The goal is a volume per atom of 28.84 Å³ for TlBiSe2 (R-3m), within 0.05 Å³. The setting varied is the biaxial strain in the (0001) plane. Calculations use PET-OMAD-S in UPET. Only the settings -2.4, -1.2, 0, +1.2 and +2.4 % are available for runs.

The starting setting is 0 %. The calculated value there is 28.62 Å³. The value so far is too low. Since stretching a crystal usually gives it more volume, the next setting is taken from the side this points to. That setting is +1.2 %. It gives 28.84 Å³. The result is close enough to the target. The search finishes after two runs.